Among 14 crystals that contain zirconium, a crystal with a density of states near the Fermi level of 0.51 states/eV per atom (tolerance 0.02 states/eV per atom) is sought. Each candidate is calculated separately with PBEsol in Quantum ESPRESSO 7.5.

Table: volume per atom of each candidate, taken from earlier calculations.

```
candidate,structure,volume per atom (Å³)
Zr2TaSi2,P4/mbm,17.2
ZrTi2C3,I4/mmm,10.9
Zr2Hf2C3N,R-3m,12.3
ZrAlTlAs2,P-4m2,26.2
Zr6AlSb,C2/m,21.1
Zr2Hf3N5,Immm,11.5
ZrTi3Si4,Pmmm,15.0
Zr2NbO6,I4/mmm,10.6
ZrHf3N4,Pm-3m,11.5
ZrAs,zinc blende,26.9
Ca2ZrTaO6,P4/mmm,13.2
ZrNbCN,I4_1md,11.5
Zr2SiO3,P-6m2,12.9
ZrAlNi2,P6_3/mmc,14.2
```

Earlier results for crystals that contain zirconium show that those with a larger volume per atom mostly have a higher density of states near the Fermi level. This guides the choice of candidates.

For ZrAs, the first crystal calculated, the density of states near the Fermi level comes out as 0.69 states/eV per atom.

The value is too high. Zr6AlSb, with its smaller volume per atom of 21.1 Å³, is calculated next and yields 1.09 states/eV per atom.

Contrary to the guiding assumption, Zr6AlSb gives a value further from the target. Volume per atom alone does not account for the result. Further candidates are calculated. Since the value exceeds the target, the search moves to a smaller volume per atom. Zr2NbO6, at 10.6 Å³, gives 0.51 states/eV per atom.

The value lies within the tolerance around the target of 0.51 states/eV per atom, so this crystal is the one sought.